## Finding the biaxial strain in the (0001) plane that gives AlBPN (P3m1) a chosen volume per atom

My aim was to find the biaxial strain in the (0001) plane for which the volume per atom of AlBPN (P3m1) comes to 11.54 Å³ with an accuracy of 0.04 Å³. I did this with PBE in CP2K. Only -3, -2, -1 and 0 % could be used as settings in my runs.

My first run, at 0 %, gave 11.62 Å³.
Because stretching a crystal usually gives it more volume, and my value was too high, I tried -1 % next and obtained 11.42 Å³.
My search ended without a suitable setting. The target of 11.54 Å³ falls between the results of -1 % and 0 %, and since these are neighbours, there is nothing in between to try. The closest result is 11.62 Å³, for 0 %. Interpolating linearly, I would expect the target at about -0.4 %.